A screen of crystals of three elements by transverse speed of sound

The candidates are 10 crystals of three elements, and the target is a transverse speed of sound of 2.489 km/s, within 0.100 km/s. Calculations with PET-OMat-S in UPET treat them one at a time.

The mean atomic mass of each candidate is already known and listed below.

```
candidate  structure  mean atomic mass (u)
Ti2Al5Pt          P2                    53
SiGe5C6         P31m                    39
Sr3Nb2S7        C2/m                    56
Ti3Al2W3         R32                    94
Co6AgIr        P-6m2                    82
W2MoO9        P4/mmm                    51
PdIrSi2       P4/mmm                    89
TiSnO4       P-42_1m                    38
InB2N3          P3m1                    30
MnFeW2        P4/mmm                   120
```

The choice is guided by earlier results for crystals of three elements: in these, a higher mean atomic mass mostly comes with a lower transverse speed of sound. Calculation starts with TiSnO4, whose transverse speed of sound comes out at 3.983 km/s. This is too high, so a crystal with a higher mean atomic mass is next: Co6AgIr, with 82 u. It gives 2.512 km/s. The search therefore ends here, with this crystal as the one sought.